**Finding the biaxial strain in the (0001) plane at which Ru (hcp) attains a chosen basal-plane Drude plasma energy**

Using PBEsol in the unnamed code, I searched for the biaxial strain in the (0001) plane at which the calculated basal-plane Drude plasma energy of Ru (hcp) equals 8.46 eV to within 0.03 eV. Calculations can be carried out only at the following settings: 0, +1, +2 and +3 %.

I began at +1 % and obtained 8.39 eV.

With the result below the target and no direction yet known, I tried 0 % next, which gave 8.56 eV. No available setting reached the target. The neighbouring settings 0 % and +1 % gave results on either side of 8.46 eV, but neither fell within the tolerance. The closer of the two was +1 %, with 8.39 eV, and a linear interpolation between them places the target at about +0.6 %.